Using GPAW with TASK, we search for the pressure at which TiPdGe (half-Heusler) has a band gap of 0.92 eV, to within 0.01 eV. The crystal structures were relaxed beforehand with PBEsol. Runs can be done at 0, 5, 10 and 20 GPa, but not at any setting in between or beyond.

The search begins at 5 GPa, with a result of 0.88 eV. Since the result is too low and the direction is not yet known, we make a second run at 10 GPa. The result is 0.92 eV. This result is close enough, so no further runs are needed.